## Adjusting share of Th replaced by Y to reach a chosen bulk modulus in Th (fcc)

The question was at which share of Th replaced by Y the bulk modulus of Th (fcc) came to 55.4 GPa, within 0.9 GPa. This was answered by r2SCAN calculations in the unnamed plane-wave code. Settings available for the runs: 0, 25, 50, 75 and 100 %. Nothing in between could be run.

First run at 25 %: 51.0 GPa.

Since the value was too low and one run gave no direction, the next run was placed at 75 %. Result: 40.8 GPa.

The last two results, joined by a straight line, put the target near 3 %. The next run was at 0 %, the closest available, and gave 55.3 GPa.

This result was close enough to the target of 55.4 GPa, within the tolerance, and the search was finished.